The pressure that gives MoSiC2 (P-4m2) a chosen lattice parameter c

The aim is to find the pressure at which the lattice parameter c of MoSiC2 (P-4m2) reaches 4.7375 Å, within 0.0010 Å. Calculations with LDA in CP2K answer this. Only the settings 0, 2.5, 5 and 7.5 GPa were available for the runs.

A first calculation at 0 GPa returns 4.7569 Å. The result so far is too high. It is known that pressure usually shortens the lattice parameters. The next run therefore uses 2.5 GPa. It gives 4.7466 Å. Fitting a straight line to the last two runs points to about 4.7 GPa. We take 5 GPa as the nearest option. The result is 4.7371 Å. The result is within the tolerance. No further runs are needed.